### Matching a target Debye temperature within crystals of space group P6_3/mmc

A crystal is sought among 14 crystals of space group P6_3/mmc whose Debye temperature lies within 20 K of 595 K. The candidates are calculated in turn with SevenNet-l3i5, run in SevenNet 0.13.0.

The mean atomic mass of each candidate is already known and listed below.

| candidate | mean atomic mass (u) |
|---|---|
| CdNi2Si | 64.47 |
| V2SnC | 58.15 |
| BaNbO3 | 55.65 |
| BaTiTe3 | 113.60 |
| MnPtGe | 107.55 |
| MgNi2Si | 42.44 |
| Ti3GaN2 | 40.22 |
| Ti3InN2 | 47.74 |
| Ta2Al3Rh | 90.96 |
| TiAg3 | 92.87 |
| ScZn4InO7 | 41.02 |
| Fe2Re | 99.30 |
| GaInCd2O5 | 54.37 |
| Ti3AlN2 | 33.10 |

For crystals of space group P6_3/mmc, earlier results suggest that a higher mean atomic mass usually comes with a lower Debye temperature, so the choice follows that trend.

The search begins with Ta2Al3Rh, and the result is 331 K. A candidate with a lower mean atomic mass should bring the value up. The next one is Ti3InN2, whose mean atomic mass is 47.74 u, and it gives 518 K. This is too low, so a crystal with a lower mean atomic mass is taken next: Ti3AlN2, with 33.10 u. It gives 669 K. A straight line through the last two results puts the target at a mean atomic mass of about 40.27 u. Of the remaining candidates, Ti3GaN2 comes nearest (40.22 u) and gives 608 K. This crystal is the one sought, and the search ends.